### Al2O3 (R-3c): finding the share of Al replaced by Ga that gives the wanted Poisson's ratio

I looked for the share of Al replaced by Ga that gives Al2O3 (R-3c) a Poisson's ratio of 0.2550, allowing 0.0040 either way. The calculations use r2SCAN in VASP. The available runs cover 0, 25, 50, 75 and 100 % and nothing in between.

The first run, at 0 %, gives 0.2335.

My first run used a setting at one end of the available range, and the value came out too low. That left only the settings on one side. I ran 50 % next, and it gave 0.2683.

Drawing a straight line through the last two results puts the target at about 31 %. At 25 %, the nearest setting I can use, the result is 0.2538.

That is close enough, so no further runs were needed.